The question is at which biaxial strain in the (10-10) plane the density of Si5GeC6 (P31m) reaches 3.67 g/cm³, within 0.01 g/cm³. I answered it with PBE calculations in GPAW. Settings other than -0.5, 0, +0.5 and +1 % cannot be run.

I started at +0.5 %, which gives 3.61 g/cm³. The value so far is too low. Since stretching a crystal usually lowers its density, the next run was 0 %, which gave 3.65 g/cm³.

The last step went the right way but not far enough, so the next run is at -0.5 %, further on. It gives 3.68 g/cm³. This lies within the tolerance of the target, which ends the search.